This part of the data set asks at which pressure the Fermi velocity of FeNi (P4/mmm) reaches 4.522 ×10⁵ m/s, within 0.005 ×10⁵ m/s. The answer comes from calculations with WC in FLEUR MaX-R8.1. The calculations use structures that had first been relaxed with PBEsol. The settings covered by the runs are 0, 3, 6 and 9 GPa. No other settings can be checked with this data.

At 0 GPa, the first calculation gives 4.538 ×10⁵ m/s. The search started at one end of the available settings. That first value is too high, so the remaining candidates all lie on one side, and 6 GPa comes next. Its result is 4.489 ×10⁵ m/s. The last two runs define a straight line that meets the target at about 2.0 GPa. The nearest setting available is 3 GPa, where the calculation gives 4.520 ×10⁵ m/s. The result is within the tolerance, so the search stops here.